## Finding the pressure at which MgB2 (P6/mmm) reaches a target basal-plane Drude plasma energy

The question addressed here is which pressure brings the basal-plane Drude plasma energy of MgB2 (P6/mmm) to 7.24 eV, to within 0.01 eV, and it is answered by a series of PW91 calculations with VASP. Runs are available at 0, 3, 6 and 9 GPa and at no other setting.

We begin at 3 GPa, where the calculation yields 7.19 eV.

The result lies below the target. One run alone does not reveal the direction in which to move, so we try 0 GPa next and obtain 7.13 eV.

Fitting a straight line to the last two results suggests a setting of about 5.5 GPa. The run at 6 GPa, which is closest to this estimate, gives 7.23 eV.

Since this falls inside the tolerance, the search ends, after three runs in total.